Volume per atom of GeO2 (rutile) as a function of biaxial strain in the (100) plane

PBEsol calculations in VASP locate the biaxial strain in the (100) plane that gives GeO2 (rutile) a volume per atom of 9.369 Å³, within 0.009 Å³. The available runs cover -0.75, 0, +0.75 and +1.5 % and no settings in between.

The search begins at +1.5 %, which gives 9.550 Å³.

The current result is too high, and stretching a crystal usually gives it more volume. The search therefore tries 0 % next and obtains 9.426 Å³.

From the last two runs, a linear estimate gives about −0.69 %. The closest setting is −0.75 %, and it gives 9.368 Å³.

This is close enough to 9.369 Å³ to meet the tolerance, so no further runs follow.